Goal: find the share of P replaced by As at which Al2Ga3P5 (Cm) has a formation energy of −0.413 eV/atom (±0.006 eV/atom). All runs used LDA in VASP 6.6.1. Runs are only available at 0, 40, 60, 80 and 100 %.

The first run, at 0 %, gives −0.488 eV/atom. 40 % comes next, because the first run sat at the limit of the settings and fell short, leaving only one side. It gives −0.433 eV/atom. The last two runs, joined by a straight line, put the target near 55 %. The closest available, 60 %, gives −0.412 eV/atom. That is close enough, so the search stops after three runs.

Full list of runs, in the order in which they were done:

\begin{tabular}{lr}
\hline
share replaced (\%) & formation energy (eV/atom) \\
\hline
0 & -0.488 \\
40 & -0.433 \\
60 & -0.412 \\
\hline
\end{tabular}